# Search for the strain along [11-20] under uniaxial stress at which ZnS (R3m) reaches a given mean nearest-neighbour distance

Task: find the strain along [11-20] under uniaxial stress at which the mean nearest-neighbour distance of ZnS (R3m) reaches 2.309 Å, within 0.001 Å. Each run calculates the mean nearest-neighbour distance with PBEsol in VASP. Runs are possible only at -3.6, -2.4, -1.2 and 0 %.

The search starts at 0 % with a result of 2.320 Å. The current value is too high. Since stretching a crystal usually moves its atoms apart, the next run uses −1.2 %, which gives 2.314 Å.

A straight line through the last two runs reaches the target at about −2.2 %. The nearest available setting, −2.4 %, gives 2.309 Å. That is close enough to 2.309 Å, and no further runs are made.